Aim: find the strain along [001] under uniaxial stress at which Ca3Mn2O7 (Cmc2_1) has a density of 4.10 g/cm³ (tolerance 0.01 g/cm³). Method: PET-OMat-S, run in UPET 0.3.1. Possible settings for the runs: -1.5, 0, +1.5 and +3 % only.

Began at 0 % and got 4.08 g/cm³. As the value is too low and stretching a crystal usually lowers its density, the search moves to -1.5 %. This gives 4.11 g/cm³. Inside the tolerance, so search finished. Total: two runs.